# The c-axis Drude plasma energy of ZrH2 (I4/mmm) as a function of pressure

At which pressure does the c-axis Drude plasma energy of ZrH2 (I4/mmm) reach 4.296 eV, within 0.020 eV? This is answered by calculations with PBEsol in the unnamed plane-wave code. The setting can take only the values 0, 4, 8 and 16 GPa, and each run uses one of these.

Starting at 0 GPa, the calculation gives 3.882 eV.

Since the first run sat at the end of the available range and fell short of the target, the remaining candidates all lie on one side. 4 GPa is taken next and yields 3.925 eV.

The change was in the right direction but too small. Going on to 16 GPa gives 4.287 eV.

This agrees with the target of 4.296 eV to within the tolerance, which ends the search after three runs.